The task is to find, among 17 crystals of space group Cm, one whose band gap is 1.18 eV, within 0.10 eV. Candidates are calculated one after another with rSCAN in VASP. Structural relaxation was done beforehand, with PBEsol.

The table below gives the known mean atomic mass of every candidate.

```
candidate   mean atomic mass (u)
ZnCd3Se4                    89.8
TiNb2VS8                    45.1
Ga5InN6                     45.6
HfSi3SnC3                   52.2
Ga5InSb3N3                  72.6
Mg3Zn2CdO6                  34.3
Al7GaN8                     23.2
NaLi3S6                     23.6
TaVH                        77.6
Al2AsP                      40.0
TaSi2C3                     45.5
AlGa3O6                     33.2
YSc3GaN5                    36.4
CaZn3O4                     37.5
Si7Ge                       33.7
Ge5Te3S2                    81.0
TaWSi2Ge2                   94.4
```

The choice is guided by earlier results for crystals of space group Cm, where a higher mean atomic mass mostly went along with a smaller band gap.

For TiNb2VS8, the first crystal calculated, the band gap is 0.00 eV. Because the result is too low, NaLi3S6 is calculated next. Its mean atomic mass of 23.6 u is lower, and it yields 1.21 eV. The value is within the tolerance, so the search ends with this crystal after two runs.